## Finding the thickness of a film with (11-20) faces that gives SiGe2C (P3m1) the wanted mean nearest-neighbour distance

This page tracks a search: what thickness of a film with (11-20) faces brings the mean nearest-neighbour distance of SiGe2C (P3m1) to 2.073 Å, to within 0.004 Å? The calculations use PBEsol in the unnamed code. We can run the calculations only at 3.5, 5.3, 7 and 8.8 Å.

Starting at 8.8 Å, we obtain 2.095 Å. We begin at the edge of the range and get a value that is too high. This leaves one direction open, so we continue with 7 Å and obtain 2.080 Å. The direction is right but the step falls short. A run at 5.3 Å gives 2.071 Å. That is close enough to the target of 2.073 Å, and the search ends.

The following table collects the runs described above in the order in which they were carried out.

| thickness (Å) | mean nearest-neighbour distance (Å) |
|---|---|
| 8.8 | 2.095 |
| 7 | 2.080 |
| 5.3 | 2.071 |